Here, PBE calculations in VASP 6.6.1 locate the biaxial strain in the (001) plane that gives VCoNiSi6 (I4mm) a mean nearest-neighbour distance of 2.3500 Å to within 0.0008 Å. Runs are possible at 0, +1, +2 and +3 % only.

The initial setting is 0 %, and the result is 2.3416 Å.

So far the result is too low, and stretching a crystal usually moves its atoms apart. The next run therefore uses +2 % and yields 2.3476 Å.

A straight line through the two latest results meets the target near +2.8 %. The closest available setting is +3 %, which gives 2.3514 Å.

Between the neighbouring settings +2 % and +3 % the result passes 2.3500 Å, yet neither setting reaches the tolerance. The search reports +3 % as the closest, with 2.3514 Å, and estimates from a straight line that the target lies at about +2.6 %.